To see at which strain along [001] under uniaxial stress Al2CoRu (P4/mmm) attains a maximum zone-centre phonon frequency without LO shift of 398 cm⁻¹, within 2 cm⁻¹, we run a sequence of calculations with PBEsol in the unnamed plane-wave code. We should keep in mind that runs can only be made at the following settings: -3, -1.5, 0, +1.5 and +3 %.

We begin at 0 % and obtain 387 cm⁻¹. The value is below the target. With a single point the direction is not yet known, so a second run follows at -1.5 %. It gives 399 cm⁻¹. This is within the tolerance, and the search is complete after two runs. Interpolated between the runs, the exact value of 398 cm⁻¹ would lie near -1.38 %.